For GaCu2Ir (Heusler), the pressure is varied until the density reaches 13.9 g/cm³ within 0.1 g/cm³. All runs use LDA in SIESTA 5.4.2. The workflow accepts 0, 5, 10, 15 and 20 GPa as settings and no others.

The initial run is made at 0 GPa and gives 12.9 g/cm³. It is known that pressure raises the density. As the value so far is too low, 5 GPa is the appropriate next setting. It yields 13.2 g/cm³.

A straight line through the last two runs reaches the target at about 16.7 GPa. The nearest available setting is 15 GPa, which gives 13.7 g/cm³. The last two runs define a straight line that meets the target at about 19.0 GPa. The nearest possible setting, 20 GPa, yields 14.0 g/cm³. This value is close enough to the target, and the search stops here.

For reference, the runs described above appear below in the order of execution.

| pressure (GPa) | density (g/cm³) |
|---|---|
| 0 | 12.9 |
| 5 | 13.2 |
| 15 | 13.7 |
| 20 | 14.0 |